The target is a transverse strain of -0.4 % for Al3Co (Cu3Au type), within 0.1 %, and the setting to be found is the strain along [111] under uniaxial stress. All runs use MEAM in LAMMPS. Only the settings -3, -1.5, +1.5 and +3 % can be used for the calculations.

We start at -3 %, which gives 0.9 %. The value so far is too high. Since a crystal that is stretched in one direction usually shrinks across it, the next run moves to +1.5 %, which gives -0.4 %. This meets the tolerance, and no further runs are needed.